The aim is to find the biaxial strain in the (010) plane at which Ge2Bi2Te5 (Cm) has a volume per atom of 35.34 Å³, within 0.10 Å³. The volume per atom is calculated with optB88-vdW in CP2K 2026.2. Calculations are available only at 0, +1, +2 and +3 %.

A first calculation at 0 % gives 34.75 Å³. Given that stretching a crystal usually gives it more volume and that the present value is too low, the next run uses +1 %. Its result is 35.40 Å³. The target value 35.34 Å³ is reached within the tolerance, which ends the search. Interpolation between the runs places exactly 35.34 Å³ at about +0.91 %.